### Search over pressure for a given lattice parameter c of TaNbO5 (C2/m)

This search varies the pressure for TaNbO5 (C2/m). The target lattice parameter c is 6.781 Å, within 0.002 Å. Each run is a calculation with PBEsol in SIESTA. Runs are possible only at 0, 2, 4 and 6 GPa.

First run at 4 GPa. Result: 6.764 Å.

The value is too low. We know that pressure usually shortens the lattice parameters. So we move to 2 GPa. The result is 6.782 Å.

This lies within the tolerance. The search is complete after two runs.